The question was which of 8 crystals that contain carbon had a formation energy of -0.61 eV/atom, within 0.03 eV/atom. We calculated the formation energy one candidate at a time, with PBE in SIESTA. The table shows the volume per atom of the candidates, as found in earlier calculations.

| candidate | structure | volume per atom (Å³) |
|---|---|---|
| Na6SeC | P-6m2 | 23.4 |
| Ti5TaC6 | C2/m | 10.4 |
| Na4SiCS6 | C2 | 22.8 |
| V4AlC3 | P6_3/mmc | 10.6 |
| ScRe2SiC | Cmcm | 15.1 |
| TiMoC | I-4m2 | 13.0 |
| ZrSiC2 | R3m | 13.6 |
| WMoSiC | P3m1 | 12.7 |

The choice followed earlier results for crystals that contain carbon. In these, the formation energy was mostly higher where the volume per atom was larger. We started with Ti5TaC6. It gave -0.94 eV/atom. The value fell short, so we moved to a larger volume per atom. ScRe2SiC, at 15.1 Å³, gave -0.36 eV/atom. A linear estimate placed the target at a volume per atom of about 13.1 Å³. Among the remaining crystals, TiMoC was closest at 13.0 Å³. It came out at -0.45 eV/atom. The result was above the target. We chose V4AlC3, whose volume per atom was smaller at 10.6 Å³. It gave -0.59 eV/atom. This was the crystal we were looking for. The search stopped.